The biaxial strain in the (0001) plane that gives La2O3 (P6/mmm) a chosen electronic permittivity

The target is an electronic permittivity of 3.684 for La2O3 (P6/mmm), within 0.004. The setting to vary is biaxial strain in the (0001) plane. Each run uses PBEsol in Quantum ESPRESSO. The settings at which a calculation may be performed are restricted to -2, -1, 0, +1 and +2 %.

The search begins at 0 %. There the value is 3.713.

The value is too high. With one run, the direction is open. A second run at +2 % yields 3.682. The value is close enough to the target. No further runs are needed.